## Pressure and the volume per atom of Au4NF (P-43m)

The aim is to find the pressure at which the volume per atom of Au4NF (P-43m) reaches 18.582 Å³, within 0.090 Å³. Calculations with PBE+D3 in VASP 6.6.1 are used to answer this. Runs can be carried out at 0, 2.5, 5 and 10 GPa, and at no other settings.

The first run, at 0 GPa, gives 19.091 Å³.
It is known that pressure lowers the volume per atom. With the current value too high, the search therefore continues at 5 GPa, where the result is 18.084 Å³.
The last two runs, joined by a straight line, point to roughly 2.5 GPa. Since 2.5 GPa is the nearest setting available, it is calculated next and gives 18.549 Å³.
With this value inside the tolerance, no further runs are needed.